# Target density of HfNbN2 (C2/m): determination of the strain along [100] under uniaxial stress

Calculations with PBE in the unnamed plane-wave code determine the strain along [100] under uniaxial stress at which the density of HfNbN2 (C2/m) comes to 10.957 g/cm³, within 0.010 g/cm³. Runs can be performed at -1.2, 0, +1.2 and +2.4 % and at no other setting.

First run: +1.2 %, with 10.994 g/cm³.

So far the value is too high, and stretching a crystal usually lowers its density. This points to +2.4 %, which gives 10.932 g/cm³. Between the neighbouring settings +1.2 % and +2.4 %, the results pass the target 10.957 g/cm³ without either coming within the tolerance. Setting +2.4 % comes closest, with 10.932 g/cm³. By linear interpolation the target would be reached at about +1.9 %.